**A search among crystals that contain tin for a given band gap: progress report**

We are looking for a crystal among 14 crystals that contain tin whose band gap is 4.5 eV, to within 0.1 eV. Each candidate is calculated with PBE0@PBE in GPAW 26.7.0, one after the other. The crystal structures were relaxed beforehand with PBE+D3(BJ), a different method from the one used for these values.

The mean atomic mass is already known for each candidate and is listed in the table below.

| candidate | structure | mean atomic mass (u) |
|---|---|---|
| HfSnCl8 | P2 | 58.1 |
| PtSnS4 | P2/m | 73.7 |
| Sn2Se3S | P-3m1 | 84.4 |
| ZnSn5O6 | Pmm2 | 62.9 |
| ZrHfSnSe6 | P3m1 | 95.8 |
| Sn4Se3S5 | Cm | 72.7 |
| BaSnF4 | P4/nmm | 55.3 |
| SnO | Pmn2_1 | 67.4 |
| MgSnO2 | P2_1/m | 43.8 |
| SnPbO2 | P4/nmm | 89.5 |
| Sn2BrN | Pmn2_1 | 82.8 |
| CdSnO2 | P2_1/m | 65.8 |
| Sn2SeS3 | Pmc2_1 | 68.8 |
| PtSnS4 | C2/m | 73.7 |

A useful guide comes from earlier results for crystals that contain tin: where the mean atomic mass is higher, the band gap is mostly smaller. We started with Sn2BrN, which gives 1.2 eV. The result is below the target, which points to a crystal with a lower mean atomic mass. Next is BaSnF4 (55.3 u), giving 5.2 eV. A straight line through the last two results puts the target at a mean atomic mass of about 60.1 u. Of the remaining candidates, HfSnCl8 (58.1 u) comes nearest, and it gives 4.5 eV. The result lies close enough to 4.5 eV, which makes this crystal the one we wanted. The search ended after three runs.